This search aims to find the strain along [001] under uniaxial stress at which Al3Ga2In2P7 (I-4m2) attains an effective hole mass of 0.382 mₑ, to within 0.001 mₑ, using LDA calculations in CP2K 2026.2. All structures had previously been relaxed with PBEsol, a different method from the one used for the properties. Because the runs could be performed only at -3, -2, -1 and 0 %, the search for the wanted value is restricted to these settings.

The first run, at 0 %, gives 0.240 mₑ.

With the first run at a limit of the range and its value too low, the search could move in one direction only. It turned next to -1 %, and the result was 0.243 mₑ.

Continuing in the same direction, a run at -2 % gives 0.379 mₑ, since the last step had not gone far enough.

The direction was right, the distance not yet sufficient, so the next run at -3 % gives 0.382 mₑ.

The result falls within the tolerance, which ends the search after four runs.